### Pressure needed to reach a target lattice parameter c for Al2SeS (R3m)

Sought here is the pressure that gives Al2SeS (R3m) a lattice parameter c of 46.2953 Å within 0.1000 Å. The values come from r2SCAN+rVV10 in VASP. At settings other than 0, 1.5, 3 and 4.5 GPa, no runs can be done.

The search begins at 0 GPa, with a result of 48.4191 Å.

It is known that pressure usually shortens the lattice parameters. With the current value too high, that points to 3 GPa, and the run there gives 46.2860 Å. The target of 46.2953 Å is met within the tolerance, and the search is complete after two runs.